We have 8 point defects in crystals that contain tellurium. We look for one with a substitution energy of 1.7 eV, within 0.1 eV. Each candidate is calculated separately with PBE+D3, using CP2K 2026.2.

We already know the change in volume per atom of every candidate from earlier calculations. The values are as follows.

```
candidate    crystal structure                                                                 defect  change in volume (%)
Sn4Te3Se2S3                 Pm                                             Cl-doped, cell of 24 atoms                   0.5
ZnSnTe2                    R3m                                             In-doped, cell of 28 atoms                   1.2
Sb2Te2S                     P1                                             Bi-doped, cell of 30 atoms                   1.1
Sn2TeSeS2                 P3m1  Bi-doped, −0.75% biaxial strain in the (0001) plane, cell of 24 atoms                   3.6
BiSbTe2Se                  R3m                                              P-doped, cell of 35 atoms                  -1.5
Sn2TeS3                   R-3m                                              P-doped, cell of 24 atoms                  -2.1
GaAgTe2                  I-42d                                             Zn-doped, cell of 32 atoms                   0.3
CdTe               zinc blende                                             Sb-doped, cell of 32 atoms                  -0.2
```

Earlier results for point defects in crystals that contain tellurium show that those with a larger change in volume per atom mostly have a lower substitution energy. We use this to choose the next candidate.

Start with Bi-doped Sn2TeSeS2. Its substitution energy is -0.3 eV. The value falls short of the target. Next is Sb-doped CdTe, with a smaller change in volume per atom, namely -0.2 %. The calculation gives 1.7 eV. This crystal is the one we were looking for.